### Setting the Fermi velocity of HfNbN2 (P-6m2) by varying the strain along [11-20] under uniaxial stress

The task is to find the strain along [11-20] under uniaxial stress at which HfNbN2 (P-6m2) has a Fermi velocity of 4.57 ×10⁵ m/s, to within 0.01 ×10⁵ m/s. Each run uses PBE in Quantum ESPRESSO. Runs can only be done at -1, 0, +1 and +2 %. Nothing in between is available.

At 0 %, the first calculation yields 4.53 ×10⁵ m/s. The value is below the target. To find the direction, a second run is made at +1 %, giving 4.46 ×10⁵ m/s. Joining the last two results by a straight line gives about -0.6 % for the target. At -1 %, the nearest setting, the result is 4.57 ×10⁵ m/s. This lies within the tolerance, and the search ends.

For reference, the runs are collected here in the order in which they were carried out.

\begin{tabular}{lr}
\hline
strain (\%) & mean Fermi velocity (×10⁵ m/s) \\
\hline
0 & 4.53 \\
1 & 4.46 \\
-1 & 4.57 \\
\hline
\end{tabular}